Selection among crystals of space group Fm-3m by effective electron mass

The aim is to identify, among 8 crystals of space group Fm-3m, a crystal whose effective electron mass is 0.82 mₑ within 0.01 mₑ. Candidates are calculated sequentially with GLLB-SC, using GPAW. The calculations used structures previously relaxed with PBE. The band gap of each candidate is known from earlier calculations and is listed below.

| candidate | band gap (eV) |
|---|---|
| K2CuBiBr6 | 1.879 |
| K2AlAgCl6 | 4.438 |
| Rb2PtBr6 | 2.384 |
| Cs2RbYCl6 | 9.125 |
| K2PtBr6 | 2.199 |
| Li3Sb | 1.663 |
| Cs2YAgCl6 | 6.444 |
| Cs2KInF6 | 9.866 |

The selection relies on a trend seen in earlier results for crystals of space group Fm-3m: a larger band gap mostly accompanies a larger effective electron mass.

The first candidate is Cs2YAgCl6, with a calculated effective electron mass of 0.50 mₑ.

With the value too low, the next choice is Cs2KInF6, whose band gap of 9.866 eV is larger. The calculation gives 0.82 mₑ.

The value is within the tolerance of the target, so this is the crystal that was looked for, and two runs were needed.